**Tuning the linear thermal expansion coefficient at 300 K of CdS (wurtzite) by share of Cd replaced by Hg**

To establish the share of Cd replaced by Hg at which the linear thermal expansion coefficient at 300 K of CdS (wurtzite) equaled 2.34 ×10⁻⁶/K to within 0.05 ×10⁻⁶/K, a series of PBEsol calculations was run in VASP. Only the settings 0, 25, 50 and 75 % were available for the calculations.

The starting point was 0 %, with a result of 2.97 ×10⁻⁶/K. An extreme setting was used first, and its result was too high. This left settings on one side only. Of these, 50 % was calculated next, with a result of 2.33 ×10⁻⁶/K. The result was accordingly accepted as matching the target of 2.34 ×10⁻⁶/K, and the search was stopped. From interpolation between the runs, the exact target of 2.34 ×10⁻⁶/K was estimated at about 49.2 %.